Search among crystals that contain boron for a given estimated Vickers hardness

The question is which of 11 crystals that contain boron has an estimated Vickers hardness of 4.35 GPa, within 1.00 GPa. The estimated Vickers hardness is calculated for one candidate at a time with PET-MAD-S 1.6 in UPET. Earlier calculations provide mean nearest-neighbour distance for all candidates, as summarised below.

```
candidate,mean nearest-neighbour distance (Å)
Ga2BN3 (R3),1.712
GaIn2B3Sb6 (P3m1),2.427
AlGaB2As4 (P-42m),2.221
B4PN3 (P-43m),1.673
AlInBP3 (Cm),2.155
Ga2B3N5 (Cm),1.636
GaB2SbAs2 (P3m1),2.146
AlB3As2P2 (R3m),2.076
B3SbAs2 (Imm2),2.099
InBSbAs (R3m),2.300
Al3B3Sb5P (P3m1),2.323
```

For crystals that contain boron, earlier results show that a larger mean nearest-neighbour distance mostly goes with a lower estimated Vickers hardness. This was used to guide the choice. The search begins with Ga2BN3. Its estimated Vickers hardness comes out as 20.87 GPa. As the result is above the target, GaB2SbAs2 was chosen next for its larger mean nearest-neighbour distance (2.146 Å). This gives 10.39 GPa. A linear estimate from the last two results places the target near a mean nearest-neighbour distance of 2.396 Å. The closest remaining candidate is GaIn2B3Sb6, at 2.427 Å, which gives 4.62 GPa. This is therefore the crystal that was being looked for, with the target of 4.35 GPa met within tolerance.